Among 8 crystals of space group I-4m2 that contain oxygen, one is sought whose minimum direct gap equals 2.06 eV to within 0.10 eV. Calculations with LAK in VASP 6.6.1 are made for a single candidate at a time. Note on method: the structures were relaxed with PBEsol ahead of, and independently of, the calculations reported here.

For each candidate, the mean atomic mass is available in advance, as follows.

| candidate | mean atomic mass (u) |
|---|---|
| Hf2SiSnO8 | 52.6 |
| InSi2PO8 | 27.5 |
| HfGeO4 | 52.5 |
| Sc3Ti2N3O4 | 28.1 |
| HfSi2GeO8 | 36.3 |
| InSi2SbO8 | 35.1 |
| YNbO4 | 41.0 |
| ZrHf2SiO8 | 50.4 |

Among crystals of space group I-4m2 that contain oxygen, a higher mean atomic mass has mostly gone with a larger minimum direct gap in earlier results. This trend is used to choose which candidate to try.

1. First to be calculated is ZrHf2SiO8, with a minimum direct gap of 4.90 eV.
2. With the value above the target, a candidate with a lower mean atomic mass is needed, and InSi2SbO8 (35.1 u) gives 2.11 eV.

This crystal is therefore the one being looked for.